Here we search for the strain along [110] under uniaxial stress that gives Zr3HfO8 (P-4m2) a density of 7.29 g/cm³, to within 0.01 g/cm³. The calculations are done with PBEsol, using VASP. The settings available to us are limited to -1, 0, +1 and +2 %, so the search has to stay within these values.

To start, we run the calculation at -1 %. It gives 7.33 g/cm³. The value so far is too high. We know that stretching a crystal usually lowers its density, so the next setting should lie on the side this points to. We try 0 %, which gives 7.29 g/cm³. This is close enough to the target of 7.29 g/cm³, so the search ends after two runs.